Which of 13 crystals that contain gallium has a band gap of 7.316 eV, within 0.090 eV? We calculate the band gap with PBEsol0 in VASP, one candidate at a time. PBEsol supplies the relaxed structures on which these calculations rest. The mean atomic mass is known for all candidates. The table collects it.

| candidate | structure | mean atomic mass (u) |
|---|---|---|
| Al2Ga4As3P3 | P1 | 54.21 |
| GaSb | wurtzite | 95.74 |
| AlGaP2S8 | C2 | 34.59 |
| AlGaP2Se8 | C2 | 65.87 |
| Ga5Sb3AsP | R3m | 81.98 |
| GaAl3As4 | P-43m | 56.29 |
| Sc2AlGaO6 | R3 | 28.26 |
| Ga3SbAs2 | I-4m2 | 80.13 |
| Ga4AsP3 | Amm2 | 55.84 |
| AlGaInP3 | P3m1 | 50.74 |
| Ga3SbP2 | I-4m2 | 65.48 |
| GaInBi2O6 | P-6m2 | 69.85 |
| GaP | zinc blende | 50.35 |

Among crystals that contain gallium, a higher mean atomic mass mostly goes with a smaller band gap, according to earlier results. This guides our next pick. For GaP, our first candidate, the band gap is 2.856 eV. Since the value lies below the target, we move to a lower mean atomic mass and take Sc2AlGaO6, at 28.26 u. It yields 7.264 eV. With this crystal the search is complete after two runs, since it is the one we are looking for.